For Al (fcc), the task is to find the share of Al replaced by In at which the lattice parameter a equals 4.0197 Å to within 0.0400 Å. The runs below are r2SCAN calculations done in the unnamed plane-wave code. Keep in mind that the settings are fixed in advance. Only 0, 25, 75 and 100 % can be used.

The search begins with a run at 100 %, which gives 4.7235 Å. The first run used a setting at one end of the range, and its value came out too high. Only settings on one side remain, so the next run uses 75 %. It gives 4.5783 Å. The direction is right and the step too small. The next run, at 0 %, gives 3.9938 Å. This is within the tolerance. The search ends at 0 %, with a value of 3.9938 Å.